## Choosing the thickness of a film with (110) faces that gives GaSb (zinc blende) a wanted electron affinity

This search concerns GaSb (zinc blende) and its electron affinity. The target is 3.90 eV, with a tolerance of 0.01 eV. The setting to vary is the thickness of a film with (110) faces, and the runs use PBE in SIESTA 5.4.2. Runs can be carried out at 4.4, 8.8, 13.2 and 17.6 Å and at no other settings.

The first run is at 4.4 Å. It gives 3.70 eV. The first run was made at a setting at one end of the range, and its value was too low, so only settings on one side remain. The next run therefore uses 8.8 Å, which gives 3.83 eV. The last step moved toward the target but fell short. So the next setting is 13.2 Å, further along. The result is 3.90 eV. That meets the target of 3.90 eV. No further runs are needed.